## Finding one of the crystals with the wurtzite structure with the wanted longitudinal speed of sound

The question for this part of the work was which of 10 crystals with the wurtzite structure reaches a longitudinal speed of sound of 7.673 km/s, within 0.100 km/s. We answered it with r2SCAN+D3(BJ) calculations in VASP, one candidate after another.

The table below lists the volume per atom of the candidates, taken from calculations carried out earlier.

```
candidate  volume per atom (Å³)
InAs                      28.09
InN                       15.50
CuBr                      22.17
CdSe                      28.53
CdTe                      34.72
LiBr                      24.32
LiI                       31.98
InSb                      34.67
GaN                       11.34
CuI                       26.67
```

Since earlier work on crystals with the wurtzite structure found that a larger volume per atom usually accompanies a lower longitudinal speed of sound, the candidates were chosen with this in mind.

We began with InN and obtained a longitudinal speed of sound of 5.621 km/s.

Since the value lay below the target, the next candidate was GaN, which has a smaller volume per atom of 11.34 Å³, and its calculation returned 7.611 km/s.

This is the crystal that was sought, so the search ended here after two runs.